Calculations with PBEsol in GPAW 26.7.0 are used to find the biaxial strain in the (11-20) plane at which the volume per atom of SiGe (P6_3mc) equals 20.7 Å³ within 0.1 Å³. The choice is limited to -4.5, -3, -1.5 and 0 %, since calculations are possible at these settings and at no others.

Starting at 0 %, the result is 21.4 Å³. It is known that stretching a crystal usually gives it more volume. Because the current value is too high, the next run used -3 % and obtained 20.5 Å³. The target lies between the results at -3 % and 0 %, so -1.5 % comes next. It gives 21.0 Å³. No setting reaches the target. The neighbouring settings -3 % and -1.5 % bracket 20.7 Å³, but neither result is within the tolerance. The closer one is -3 %, at 20.5 Å³, and a straight line between the two results would reach the target at about -2.4 %.